The density of states near the Fermi level of Si3GeC2 (I-4m2) is to be brought to 0.26 states/eV per atom, within 0.01 states/eV per atom, by choosing the biaxial strain in the (001) plane. vdW-DF-cx calculations in SIESTA are used. Before the calculations, all structures were relaxed with PBEsol. Calculations are available only at -4.5, -3, -1.5 and 0 %.

The first run is made at 0 %. The result is 0.19 states/eV per atom. A result that is too low at an extreme setting leaves settings on one side only. The search therefore continued with -3 %. This run gave 0.22 states/eV per atom.

The direction was right, but the step was too short. A run at -4.5 % follows. The result is 0.28 states/eV per atom. Between the neighbouring settings -4.5 % and -3 %, the result crosses the target of 0.26 states/eV per atom. Both results remain outside the tolerance. Of the two, -4.5 % comes closest, with 0.28 states/eV per atom. By a straight line, the target would be reached at about -4.0 %.